## Search for a target density among crystals that contain palladium

The aim is to identify, among 12 crystals that contain palladium, a crystal whose density is 4.648 g/cm³ to within 0.200 g/cm³. Candidates are calculated one after another with PBE using VASP. The candidates and their known mean atomic mass are as follows.

| candidate | structure | mean atomic mass (u) |
|---|---|---|
| NiPdGe2 | Pmm2 | 77.6 |
| MnNiPd2O4 | C2/m | 48.8 |
| Ni2PdRuSi2Ge2 | Pm | 65.8 |
| Al4CuPd | P4/mmm | 46.3 |
| Co2Pd | CdI2 type | 74.8 |
| ZrPd2PtGe2 | P2/m | 107.4 |
| Ag2PdH4 | I4/mmm | 46.6 |
| PdSe2 | Pa-3 | 88.1 |
| ScInPd2 | Heusler | 93.2 |
| ZnPd3O4 | Pm-3n | 56.1 |
| MnFe3Ni3Pd | P4mm | 63.1 |
| Be5Pd | F-43m | 25.2 |

The search draws on a tendency seen in earlier results for crystals that contain palladium, where those with a higher mean atomic mass mostly also have a higher density.

The search starts with NiPdGe2, which gives 8.671 g/cm³. As the result exceeds the target, the next candidate should have a lower mean atomic mass. Be5Pd, with 25.2 u, yields 4.682 g/cm³. This crystal is the one that was sought, and the search ends here.